At what biaxial strain in the (0001) plane does the density of WMoSe2S2 (P3m1) come to 7.833 g/cm³, within 0.030 g/cm³? The runs below, done with LDA in SIESTA, answer this. I should say that runs are possible at -4.5, -3, -1.5 and 0 % and at nothing in between.

The first setting tried was 0 %, and it gave 7.665 g/cm³.

The value so far is too low. Since stretching a crystal usually lowers its density, the next setting belongs on the side that corrects this, so I tried −1.5 %, which gives 7.849 g/cm³. That meets the target within the tolerance, so there was no need to go further. In all, the search used two runs.